**Screening crystals of space group P3m1 for a target Young's modulus**

Among 11 crystals of space group P3m1, the aim is a Young's modulus of 78.84 GPa within 1.00 GPa. Candidates are calculated one after another with Stillinger-Weber in LAMMPS 22 Jul 2025.

The table below lists the mean nearest-neighbour distance of each candidate, taken from earlier calculations.

| candidate | mean nearest-neighbour distance (Å) |
|---|---|
| Zn3HgTe2SeS | 2.5131 |
| Zn7CdTe2S6 | 2.3982 |
| Cd3Hg3SeS5 | 2.5353 |
| Zn3HgTe3S | 2.5522 |
| Cd8Te3Se4S | 2.6243 |
| Hg6Te2SeS3 | 2.5929 |
| Zn6TeSe4S | 2.4513 |
| Zn4TeSe3 | 2.4770 |
| Zn2Hg2Te2SeS | 2.5127 |
| Zn3CdTe3Se | 2.6165 |
| Zn6Te2Se3S | 2.4688 |

Since earlier results for crystals of space group P3m1 show a lower Young's modulus mostly where the mean nearest-neighbour distance is larger, the candidates are chosen with this in mind.

The search begins with Zn3CdTe3Se, which gives 58.10 GPa. Since the result is too low, the next candidate has a smaller mean nearest-neighbour distance. Cd3Hg3SeS5, with 2.5353 Å, gives 78.42 GPa. The target of 78.84 GPa is met within the tolerance by this crystal, and no further candidates are needed.